Objective: the biaxial strain in the (110) plane at which InAlSb2 (P-4m2) has a band gap of 0.422 eV, to within 0.010 eV. Method: PBEsol as implemented in GPAW. Calculations are available only at the following settings: -1, 0, +1 and +2 %.

At 0 %, the initial calculation yields 0.551 eV. This is above the target. A second run at +2 % establishes the direction and gives 0.297 eV. From a straight line through the last two runs, the target lies at about +1.0 %. The run at +1 %, the closest available setting, gives 0.422 eV. The target of 0.422 eV is thus reached within tolerance after three runs.